Among 10 crystals of space group Fm-3m that contain oxygen, the question is which has a Young's modulus of 109.17 GPa, within 7.00 GPa. To answer it, candidates are calculated in turn with PBEsol in the unnamed plane-wave code.

The table below lists the formation energy of each candidate, taken from earlier calculations.

```
candidate,formation energy (eV/atom)
TaAlPb2O6,-2.278
SrCaZr2O6,-3.254
KLiTa2O6,-2.671
LiRePb2O6,-1.551
Sr2TiGeO6,-2.824
Sc6Ga2O,-1.031
SrCaTi2O6,-3.219
Ba2LiRuO6,-2.002
Ba2TaAsO6,-2.566
SrCaHf2O6,-3.314
```

Within crystals of space group Fm-3m that contain oxygen, the Young's modulus has mostly been lower where the formation energy is higher, according to earlier results. This rule, limited to crystals of space group Fm-3m that contain oxygen, steers the choice of candidates.

The search starts with Ba2TaAsO6, which gives 195.48 GPa. That is too high, so the next candidate has a higher formation energy: LiRePb2O6, with -1.551 eV/atom. It gives 110.18 GPa. With this result the search is complete, and this is the crystal that was looked for.